## Adjustment of pressure to obtain a prescribed lattice parameter a for Ce3ZrO8 (C2/m)

For Ce3ZrO8 (C2/m), the pressure is varied until the lattice parameter a comes within 0.0300 Å of 12.1576 Å, with each setting calculated in the unnamed plane-wave code at the PBEsol level. The available settings are limited to 0, 5, 10 and 20 GPa, and no runs are possible at other values.

The search is started at 0 GPa, where 12.4221 Å is found. The value obtained so far is too high. Since pressure usually shortens the lattice parameters, the next run is made with 5 GPa, which gives 12.3282 Å. A straight line through the last two runs reaches the target at about 14.1 GPa. The nearest available setting, 10 GPa, is used next and gives 12.2430 Å. The last step went in the right direction but not far enough, so the next run is made further on, at 20 GPa. It gives 12.0924 Å. Neither 10 GPa nor 20 GPa gives a result within the tolerance, although the target of 12.1576 Å lies between their results and no setting exists between them. The nearest result is 12.0924 Å, obtained for 20 GPa. By straight-line interpolation, the target would be reached at about 15.7 GPa.

All runs described above are listed in the table below in the order in which they were carried out.

| pressure (GPa) | a (Å) |
|---|---|
| 0 | 12.4221 |
| 5 | 12.3282 |
| 10 | 12.2430 |
| 20 | 12.0924 |